### A wanted surface energy among films with (001) faces that contain cobalt

Among 12 films with (001) faces that contain cobalt, which one comes to a surface energy of 2.536 J/m², within 0.070 J/m²? To find out, PBE calculations are run in Quantum ESPRESSO 7.5, one crystal at a time. The mean nearest-neighbour distance of each candidate is known from earlier calculations:

```json
[
  {"candidate": "CoSi(001)", "crystal structure": "P2_13", "film": "8.9 Å", "mean nearest-neighbour distance (Å)": 2.31},
  {"candidate": "Co(001)", "crystal structure": "fcc", "film": "14.1 Å", "mean nearest-neighbour distance (Å)": 2.46},
  {"candidate": "Co5Ru(001)", "crystal structure": "P2/m", "film": "18.6 Å", "mean nearest-neighbour distance (Å)": 2.48},
  {"candidate": "Co3Se4(001)", "crystal structure": "C2/m", "film": "5.4 Å", "mean nearest-neighbour distance (Å)": 2.22},
  {"candidate": "CoAs(001)", "crystal structure": "Pnma", "film": "8.8 Å", "mean nearest-neighbour distance (Å)": 2.32},
  {"candidate": "CoPdSi2(001)", "crystal structure": "P2_1", "film": "9.3 Å", "mean nearest-neighbour distance (Å)": 2.35},
  {"candidate": "FeCo(001)", "crystal structure": "Imma", "film": "8.1 Å", "mean nearest-neighbour distance (Å)": 2.42},
  {"candidate": "CoMoSi(001)", "crystal structure": "Pnma", "film": "10.4 Å", "mean nearest-neighbour distance (Å)": 2.36},
  {"candidate": "CoGe(001)", "crystal structure": "P2_13", "film": "7.0 Å", "mean nearest-neighbour distance (Å)": 2.36},
  {"candidate": "Co2SbAsS2(001)", "crystal structure": "P2_1", "film": "5.7 Å", "mean nearest-neighbour distance (Å)": 2.25},
  {"candidate": "CoPd(001)", "crystal structure": "Fd-3m", "film": "7.5 Å", "mean nearest-neighbour distance (Å)": 2.48},
  {"candidate": "Fe2Co(001)", "crystal structure": "Fmmm", "film": "12.1 Å", "mean nearest-neighbour distance (Å)": 2.43}
]
```

The choice is guided by a trend seen earlier for films with (001) faces that contain cobalt. Those with a larger mean nearest-neighbour distance mostly show a higher surface energy. Candidate 1 is Co2SbAsS2(001). The calculation gives 0.709 J/m². Below the target. Next is Co(001), with a mean nearest-neighbour distance of 2.46 Å, which is larger. The calculation gives 2.540 J/m². So this crystal meets the target 2.536 J/m², and no further candidates need to be checked.